At what thickness of a film with (11-20) faces does the minimum direct gap of Mg2PBr (R3m) come to 0.89 eV, within 0.06 eV? I answered this with PBE calculations in GPAW 26.7.0. In practice, runs were possible at the following settings and no others: 4.2, 8.5, 12.7 and 16.9 Å.

A first run was made at 8.5 Å, and the result is 1.27 eV.

This is too high, and one run does not show which way to go, so a second run was made at 16.9 Å. It gives 0.86 eV. This is within the tolerance, so the search ended here.